### SiC (wurtzite): setting the minimum direct gap by biaxial strain in the (10-10) plane

We want to know at what biaxial strain in the (10-10) plane the minimum direct gap of SiC (wurtzite) comes to 3.846 eV, give or take 0.006 eV. To find out, we run PBEsol in VASP. The available settings are -2.25, -1.5, -0.75 and 0 %. Nothing in between can be computed.

At -1.5 %, our first calculation gives 3.771 eV. We are below the target and do not yet know which way to go, so we also run at -2.25 %. That gives 3.731 eV. The linear estimate from the last two runs is about -0.09 %. At 0 %, the nearest available setting, we get 3.848 eV. This is within the tolerance of the target, so the search stops here.